We screen 11 crystals of four elements for a density of states near the Fermi level of 0.201 states/eV per atom, within 0.010 states/eV per atom, calculating one candidate after another with PBE+SOC in GPAW. Structural relaxation preceded these calculations and was done with PBE. The table lists the known mean atomic mass of every candidate.

| candidate | mean atomic mass (u) |
|---|---|
| HfTiWN3 (P3m1) | 75.37 |
| HfTiMoN3 (P3m1) | 60.72 |
| HfTiTaN3 (P3m1) | 74.89 |
| TaWCN (Pmm2) | 97.70 |
| Pt6SiGeSn (P-6) | 154.43 |
| ZrTi2VC4 (Pmmm) | 35.74 |
| HfTi2V2Si3 (Pm) | 57.55 |
| CaAlAgAs2 (Pmmm) | 64.95 |
| LuNi2B2C (I4/mmm) | 54.33 |
| TiVMoN3 (P3m1) | 39.46 |
| Pd6SiGeSn (P-6) | 95.33 |

Earlier results for crystals of four elements show that those with a higher mean atomic mass mostly have a lower density of states near the Fermi level, which guides the choice.

ZrTi2VC4 comes first and gives 0.322 states/eV per atom.

Since the value exceeds the target, HfTi2V2Si3 follows, with a higher mean atomic mass (57.55 u) and a result of 0.815 states/eV per atom.

The result for HfTi2V2Si3 runs against the rule of thumb and away from the target, showing that more than the mean atomic mass counts. The search goes on. To lower the result, Pt6SiGeSn is chosen for its higher mean atomic mass of 154.43 u. It gives 0.207 states/eV per atom.

This lies within tolerance, so this crystal is the one sought.